### Selection of a crystal by minimum direct gap from crystals that contain oxygen

Among 8 crystals that contain oxygen, a crystal with a minimum direct gap of 4.15 eV, within 0.20 eV, was sought by calculating the minimum direct gap of one candidate after another with revPBE+D3 in SIESTA. All calculations start from geometries that had been relaxed with PBEsol. The following table lists the candidates with their previously known mean atomic masses.

\begin{tabular}{lrr}
\hline
candidate & structure & mean atomic mass (u) \\
\hline
CaCdS2O8 & Amm2 & 28.72 \\
Si2N2O & Cmc2\_1 & 20.04 \\
GeO2 & rutile & 34.88 \\
BaAl2B2O7 & R32 & 27.08 \\
Lu2Si2O7 & C2/m & 47.10 \\
InGaZnO4 & R3m & 44.85 \\
AlInCdO4 & R3m & 45.46 \\
LiBO2 & P2\_1/c & 12.44 \\
\hline
\end{tabular}

Earlier results for crystals that contain oxygen show that those with a higher mean atomic mass mostly have a smaller minimum direct gap, and this trend guided the choice.

Starting with BaAl2B2O7, the calculation gives a minimum direct gap of 5.05 eV.

The value being too high, the search turns to GeO2, which has a higher mean atomic mass (34.88 u). Its calculated value is 1.39 eV.

A straight line through the last two results puts the target at a mean atomic mass of about 29.00 u. Of the remaining candidates, CaCdS2O8 comes closest with 28.72 u, and it gives 4.23 eV.

This crystal is therefore the one that was sought, and the search ended there.